Locating the strain along [010] under uniaxial stress at which ThTi2O6 (C2/c) reaches a target uniaxial stress

The question here is at which strain along [010] under uniaxial stress the uniaxial stress of ThTi2O6 (C2/c) reaches −1.619 GPa, within 0.200 GPa. We answer it with PET-MAD-S 1.6 calculations in UPET. Only the settings -1, -0.5, +0.5 and +1 % can be computed, and the search is restricted to these values.

We start at +1 % and obtain 1.628 GPa. The result so far is too high, and more stretching needs more tensile stress. On that basis the search continues with +0.5 %, which returns 0.843 GPa. A straight line through the last two runs reaches the target at about −1.07 %. The nearest available setting is −1 %, which gives −1.589 GPa. That is close enough to the target of −1.619 GPa, and the search stops after three runs.